**A search over the strain along [111] under uniaxial stress for the volume per atom of Mg2Si (antifluorite)**

The volume per atom of Mg2Si (antifluorite) depends on the strain along [111] under uniaxial stress, and the task is to find the setting at which it equals 20.79 Å³ within 0.02 Å³. All calculations use PBEsol+D3(BJ) in SIESTA 5.4.2. It should be kept in mind that the runs are restricted to the settings 0, +0.8, +1.6 and +2.4 %.

The first calculation, at +2.4 %, gives 21.01 Å³. So far the value is too high. Since stretching a crystal usually gives it more volume, the next setting should lie on the side that corrects this, and +1.6 % was chosen. It gave 20.90 Å³. A straight line through the last two results reaches the target at about +0.80 %. The nearest available setting is +0.8 %, which gives 20.79 Å³. With this result the target of 20.79 Å³ is met within the tolerance, and the search ends.